### Identification among crystals that contain platinum of a crystal with a given maximum zone-centre phonon frequency without LO shift

The aim is to identify, among 11 crystals that contain platinum, one whose maximum zone-centre phonon frequency without LO shift equals 149.2 cm⁻¹ within 30.0 cm⁻¹. Each candidate is calculated separately in the unnamed code using PBE. The mean atomic mass of each candidate is already known and is listed below.

| candidate | structure | mean atomic mass (u) |
|---|---|---|
| Be12Pt | I4/mmm | 23.3 |
| Pd2Pt | I4/mmm | 136.0 |
| NiPt | P4/mmm | 126.9 |
| K2PtF6 | P-3m1 | 43.0 |
| Pt2Si | antifluorite | 139.4 |
| Rb2PtC2 | P-3m1 | 78.0 |
| ZrPtSn | half-Heusler | 135.0 |
| AuPtSn2 | P-3m1 | 157.4 |
| PtRhPb4 | I422 | 187.8 |
| TiPtSi | half-Heusler | 90.3 |
| Pt2Si3 | P6_3/mmc | 94.9 |

For crystals that contain platinum, previous results show a tendency for the maximum zone-centre phonon frequency without LO shift to be lower where the mean atomic mass is higher. This is used to guide the search.

1. The search begins with ZrPtSn, for which the calculated maximum zone-centre phonon frequency without LO shift is 182.6 cm⁻¹.
2. With the value too high, Pt2Si is chosen next for its higher mean atomic mass of 139.4 u. The calculation returns 313.8 cm⁻¹.
3. The calculation for Pt2Si does not follow the rule of thumb, as the result moves away from the target. Other factors besides the mean atomic mass therefore play a part, and further candidates are examined. With the value too high, AuPtSn2 is chosen next for its higher mean atomic mass of 157.4 u. The calculation returns 164.7 cm⁻¹.

With this result inside the tolerance, the crystal sought has been found after three runs.